Looking for the pressure that gives RbI (rock salt) a lattice parameter a of 7.1510 Å (within 0.0100 Å). Using r2SCAN in VASP 6.6.1. The available settings are 0, 0.5, 1 and 1.5 GPa. Nothing in between can be run.

Initial setting 0 GPa. Got 7.4041 Å. Value too high at this point. Pressure usually shortens the lattice parameters, so we try 1 GPa next. The run gives 7.2216 Å. From a straight line through the last two results: about 1.39 GPa. Nearest setting, 1.5 GPa, gives 7.1511 Å. This meets the target of 7.1510 Å. Done after three runs.